Using Quantum ESPRESSO and PBEsol, we sought the biaxial strain in the (110) plane at which the phonon-limited hole mobility at 300 K normal to the strained plane of InP (zinc blende) comes to 554 cm²/(V s), with a tolerance of 30 cm²/(V s). The mobility also draws on other calculations: HSE06 bands from VASP, and GGA electron–phonon couplings from Quantum ESPRESSO. The possible settings are -2, -1, 0, +1 and +2 %, and no others.

The first run, at -2 %, gives 91 cm²/(V s). Since the first run was already at an end of the range and came out too low, all remaining settings lie on one side. 0 % is next and gives 167 cm²/(V s).

The last step went the right way but not far enough, so the next run is at +1 %. It gives 543 cm²/(V s). That is within tolerance, so no further run is needed. The search took three runs.